# Which thickness of a film with (001) faces gives Co2PtSi6 (Immm) the mean nearest-neighbour distance we want

Here's the question. At what thickness of a film with (001) faces does the mean nearest-neighbour distance of Co2PtSi6 (Immm) reach 2.295 Å, within 0.002 Å? We answer it with PBEsol calculations in VASP 6.6.1. We can't pick any setting we like. We can run at 5.7, 11.4, 17.1 and 22.8 Å, and only there.

The first run is at 5.7 Å, and it gives 2.278 Å. Too low at the extreme setting. So we can drop that end and look only the other way. 11.4 Å is next. The result is 2.295 Å. Close enough to 2.295 Å. We can stop.